### Finding the pressure at which SnSiO4 (P2_1/c) has the desired mean nearest-neighbour distance

At what pressure does the mean nearest-neighbour distance of SnSiO4 (P2_1/c) reach 1.8133 Å, within 0.0007 Å? This is determined by calculations with PET-OMAD-S+D3(BJ) in UPET. Runs may be made at 0, 2.5, 5 and 7.5 GPa. No other settings are possible.

At 5 GPa, the first calculation yields 1.8036 Å. It is known that pressure usually brings the atoms closer together. With the current value too low, this points to 2.5 GPa as the next setting, which gives 1.8083 Å. The last two runs, joined by a straight line, point to about -0.2 GPa. At 0 GPa, the nearest setting available, the result is 1.8134 Å. This is within the tolerance, and the search ends here.